Picking from crystals that contain molybdenum a crystal with the right formation energy

I looked for one of 11 crystals that contain molybdenum with a formation energy of −0.4368 eV/atom within 0.1000 eV/atom, calculating the candidates one by one with PBE in ABINIT. The table below gives the mean nearest-neighbour distance for each candidate, taken from earlier calculations.

```
candidate    structure  mean nearest-neighbour distance (Å)
MoN          rock salt                                2.169
RuMo           WC type                                2.740
WMo2C3           P-6m2                                2.201
HfCdMoO6          P312                                1.997
Ru2Mo      cubic Laves                                2.660
MoSi2         fluorite                                2.537
TaMo2B6           R-3m                                1.956
TaMo2             Fmmm                                2.727
Na2ZrMoO6           R3                                2.035
NiMo3       Cu3Au type                                2.739
MoSi2           P6_222                                2.569
```

Among crystals that contain molybdenum, a larger mean nearest-neighbour distance usually goes with a higher formation energy, at least in earlier results. That steered which candidates I picked.

I started with NiMo3, which came out at 0.1033 eV/atom. That is too high, so the next candidate had a smaller mean nearest-neighbour distance: MoSi2 (P6_222), at 2.569 Å. It gave −0.4583 eV/atom. So this is the crystal in question, and the search ended after two runs.